Using HSE06@PBE in GPAW, we search for the pressure at which the minimum direct gap of W2Mo2SeS7 (P3m1) equals 1.727 eV within 0.004 eV. The structures used here had been relaxed with r2SCAN+D3(BJ). Calculations can be run at 0, 0.5, 1, 1.5 and 2 GPa and at no other settings.

The first run, at 0 GPa, gives 1.668 eV. Since the first run, at an extreme setting, came out too low, settings on only one side are left. Next: 1 GPa, giving 1.710 eV. By a straight line through the last two points, the target lies near 1.40 GPa. At 1.5 GPa, the closest available, the result is 1.730 eV. The result meets the target of 1.727 eV within tolerance, and the search is complete.